Matching a required band gap within a set of crystals of 5 elements

The aim is to identify, among 10 crystals of 5 elements, a crystal whose band gap is 0.73 eV to within 0.08 eV. Candidates are calculated one after another with PBEsol using VASP. The table below lists, for each candidate, the mean nearest-neighbour distance obtained in earlier calculations.

| candidate | structure | mean nearest-neighbour distance (Å) |
|---|---|---|
| Mg3CdSiSnO8 | R3m | 1.8916 |
| Cd2SiGeAs2P2 | C2 | 2.3729 |
| CaLiHfNbO6 | F-43m | 2.1418 |
| YScAl2In2N6 | P3m1 | 2.2035 |
| Mg5ZnHg4Te6S4 | Pm | 2.6224 |
| Cs2SnPbI5Br | Pmmm | 3.2843 |
| BaHfTiSnO6 | F-43m | 2.1526 |
| MgScZnAl3O8 | R3m | 1.9400 |
| BaSrHfTiO6 | P4mm | 2.1462 |
| Zn2Al2GaInO8 | C2/m | 1.9555 |

In earlier results for crystals of 5 elements, the band gap was mostly smaller when the mean nearest-neighbour distance was larger. This tendency is used to select among the candidates.

The first calculation, for BaHfTiSnO6, yields 2.25 eV.

To bring the result down, a crystal with a larger mean nearest-neighbour distance is chosen, namely Mg5ZnHg4Te6S4 at 2.6224 Å, and it yields 0.00 eV.

The straight line through the two most recent results reaches the target at a mean nearest-neighbour distance of about 2.4700 Å. Cd2SiGeAs2P2, whose mean nearest-neighbour distance of 2.3729 Å is nearest, yields 0.74 eV.

This crystal is the one that was sought, and the search ends here.